In this example, the strain along [001] under uniaxial stress is sought at which the transverse strain of Si2Ge (I-4m2) reaches −0.249 %, within 0.050 %. The question is answered by calculations with PBE in GPAW 26.7.0. For this question, the settings at which runs can be carried out are -2, -1, +1 and +2 %, and no others.

At −2 %, the first run gives 0.559 %. The result obtained so far is too high. This can be corrected by using the fact that a crystal that is stretched in one direction usually shrinks across it. On that basis +1 % is chosen, giving −0.259 %. The target is therefore met within the tolerance, and the search ends here after two runs. If the runs are interpolated, exactly −0.249 % would be reached at about +0.96 %.